Using MACE-MPA-0 in MACE 0.3.16, I vary the biaxial strain in the (0001) plane until the density of Mn2NiSnO6 (R3) is 5.85 g/cm³ to within 0.01 g/cm³. For this, I am restricted to runs at -1.5, 0, +1.5 and +3 %.

Run 1 at 0 %: 5.75 g/cm³.

Result is too low. From physics, stretching a crystal usually lowers its density. Next I ran −1.5 %, and it gave 5.84 g/cm³. Good enough: the result is within tolerance, and I made two runs in total.